To find the biaxial strain in the (001) plane that gives ZnGeN2 (Pna2_1) a minimum direct gap of 1.757 eV within 0.020 eV, I ran PBEsol calculations in VASP. The available settings for runs are 0, +1.5, +3 and +4.5 %, and no others.

Starting at 0 % gives 1.839 eV. With the first run at the limit of the range giving a value that was too high, every remaining setting lies on one side of it. Next in line was +3 %, which gave 1.562 eV. The last two runs give a linear estimate of about +0.9 %. The next run is at +1.5 %, the nearest setting, and gives 1.751 eV. This lies within the tolerance of the target, which ends the search.